We want to find the pressure at which Cu5Br4F (I4/mmm) has a volume per atom of 16.98 Å³, allowing a tolerance of 0.10 Å³. The calculations use WC in SIESTA. The calculations are restricted to the following settings: 0, 3, 6 and 9 GPa.

Starting at 0 GPa, we obtain 18.34 Å³.

With the value too high, the choice of the next setting follows from the fact that pressure lowers the volume per atom. Accordingly, 6 GPa is tried next, and it yields 16.92 Å³.

Since this matches the target of 16.98 Å³ within the tolerance, no further runs are needed.